**Steering the maximum atomic spin moment of MnPtTe2 (Imm2) with the biaxial strain in the (001) plane**

The maximum atomic spin moment of MnPtTe2 (Imm2) should come to 3.579 μB, within 0.009 μB. The question is which biaxial strain in the (001) plane achieves this, and PBEsol calculations in Quantum ESPRESSO 7.5 settle it. Runs were possible at a fixed set of values, namely 0, +1.2, +2.4 and +3.6 %.

At 0 %, the first calculation yields 3.412 μB. The first result, from an end of the range, was too low. All remaining settings lie on one side of it. The next choice is +2.4 %. That run returns 3.529 μB. Following a straight line through the last two points leads to about +3.4 %. The nearest setting on offer is +3.6 %, and it yields 3.584 μB. That counts as a match for 3.579 μB. The search stops after three runs.

Here are all the runs, in the order they were carried out.

| strain (%) | max. spin moment of an atom (μB) |
|---|---|
| 0 | 3.412 |
| 2.4 | 3.529 |
| 3.6 | 3.584 |